Which of 9 sheets that contain sulfur has an electron affinity of 5.12 eV, within 0.05 eV? We calculate the electron affinity with HSE06+D3(BJ) in VASP 6.6.1, one candidate at a time. The atomic positions and cell shapes were relaxed with PBE+D3(BJ) first.

Earlier calculations give the band gap of each candidate, listed in the table below.

```json
[
  {"candidate": "SnS2", "form": "turned 180°, S over a deeper S", "band gap (eV)": 2.290},
  {"candidate": "BiSbS3", "form": "2 layers", "band gap (eV)": 1.068},
  {"candidate": "Bi2Se2S", "form": "parallel, Se over Se", "band gap (eV)": 1.215},
  {"candidate": "SnSeS", "form": "single layer", "band gap (eV)": 1.653},
  {"candidate": "Al2SeS", "form": "single layer", "band gap (eV)": 2.873},
  {"candidate": "GaS", "form": "single layer", "band gap (eV)": 3.360},
  {"candidate": "InS", "form": "2 layers", "band gap (eV)": 2.270},
  {"candidate": "Bi2S3", "form": "parallel, S over Bi", "band gap (eV)": 1.422},
  {"candidate": "Sb4Se3S3", "form": "2 layers", "band gap (eV)": 1.480}
]
```

We pick candidates with one trend in mind. In earlier results for sheets that contain sulfur, a larger band gap mostly came with a smaller electron affinity. For GaS, our first candidate, the calculation gives 3.50 eV. Too low. Next is Bi2S3, whose band gap is smaller, at 1.422 eV. Its result is 5.12 eV. The result is within the tolerance, and this crystal is the one the search was after.